This search seeks the biaxial strain in the (10-10) plane for which AlInSbAs (P3m1) has a mean nearest-neighbour distance of 2.529 Å, with a tolerance of 0.001 Å. Each run is an LDA calculation performed in CP2K. Within this study, a crystal can be evaluated at -0.75, 0, +0.75 and +1.5 % only.

The initial setting is 0 %. This gives 2.538 Å.

So far the value is too high. It is known that stretching a crystal usually moves its atoms apart. The search therefore moves to −0.75 %, and the result is 2.528 Å.

With this result inside the tolerance, the search is complete after two runs.